Searching among crystals that contain tungsten for a given maximum zone-centre phonon frequency without LO shift

Calculations with MACE-MPA-0, carried out in MACE for one candidate after another, are used to find which of 12 crystals that contain tungsten has a maximum zone-centre phonon frequency without LO shift of 215.4 cm⁻¹ within 20.0 cm⁻¹.

Earlier calculations give the mean nearest-neighbour distance of each candidate, as listed in the following table.

```
candidate         mean nearest-neighbour distance (Å)
TcW3 (Pm-3n)                                    2.561
VW2Si6 (C2/m)                                   2.554
WMoO6 (P4/mmm)                                  1.927
WGeC2 (P-4m2)                                   1.987
Nb2W3 (Fmmm)                                    2.767
VWSi4 (C2/m)                                    2.567
HfNb3WC5 (R3m)                                  2.238
TiTa2Co8W (P3m1)                                2.482
ZrTa3WC5 (Cm)                                   2.211
AgW2 (Fmmm)                                     2.717
MgWN2 (P6_3/mmc)                                2.163
HfTaWC3 (Imm2)                                  2.226
```

Previous results for crystals that contain tungsten indicate that a larger mean nearest-neighbour distance mostly comes with a lower maximum zone-centre phonon frequency without LO shift. Candidates are chosen with this in mind.

1. For VWSi4, the first candidate, the calculation gives 380.4 cm⁻¹.
2. With the last value too high, Nb2W3 is taken next, as its mean nearest-neighbour distance (2.767 Å) is larger. The calculation yields 216.3 cm⁻¹.

With this result inside the tolerance, the search among the crystals stops here.